The question addressed here is which share of C replaced by B gives Ti3NbC4 (Pmmm) a lattice parameter a of 3.071 Å, to within 0.001 Å. Runs are carried out with PBEsol in VASP 6.6.1. Calculations can be run only at the following settings: 0, 6.25, 12.5 and 25 %.

At 6.25 %, the starting point, the result is 3.076 Å.
Too high so far. A second run, needed to establish the direction, is made at 0 % and returns 3.071 Å.
That lies within tolerance of the target of 3.071 Å, and the search stops after two runs.